We seek, among 16 crystals that contain calcium, a crystal whose formation energy equals -3.1756 eV/atom to within 0.1000 eV/atom, calculating the formation energy of each candidate in turn with GPAW 26.7.0 using PBEsol.

For each of the candidates, the volume per atom has already been calculated in earlier work, and these values are collected in the table below.

```
candidate          structure  volume per atom (Å³)
CaZn2                   Imma                20.054
CaGa5                  P-6m2                20.580
CaMg2Bi2               P-3m1                29.489
SrCaSn2O6             P4/mmm                13.137
Ca2ZrSnO6             P4/mmm                13.324
Sr3CaHF7                Amm2                15.319
BaCaTi2O6              Fm-3m                12.050
Sr2Ca2GeSn            Pmn2_1                31.838
CaZn2Ge2              P4/nmm                18.813
CaLiSi                P4/nmm                21.480
CaIr2            cubic Laves                17.503
CaSb2O6                P-31m                13.335
Ca3GeP                 Pm-3m                30.314
CaZrTiPbO6              Amm2                12.948
CaVSi                 P4/nmm                19.795
CaHfO3      cubic perovskite                13.611
```

The choice of candidates was guided by earlier results for crystals that contain calcium, in which a larger volume per atom is mostly accompanied by a higher formation energy. The first candidate is CaSb2O6, whose formation energy comes out as -1.9717 eV/atom. Because the last value is too high, BaCaTi2O6 is chosen next for its smaller volume per atom of 12.050 Å³, yielding -3.1559 eV/atom. The crystal thus satisfies the requirement, and the search concluded after two runs.